NbSe2 (R3m): the share of Se replaced by S needed for a target density

This search finds the share of Se replaced by S that gives NbSe2 (R3m) a density of 6.341 g/cm³, within 0.100 g/cm³. Each run is a PBE+D3(BJ) calculation in VASP 6.6.1. Calculations are available only at 0, 16.7, 66.7, 83.3 and 100 %.

Starting at 66.7 %, the value is 5.375 g/cm³.

One run cannot show the direction for a value below the target. A run at 83.3 % is added and gives 5.053 g/cm³.

A straight line through the last two runs reaches the target at about 17 %. The nearest available setting, 16.7 %, gives 6.330 g/cm³.

The result lies close enough to 6.341 g/cm³, within the tolerance, and the search is complete.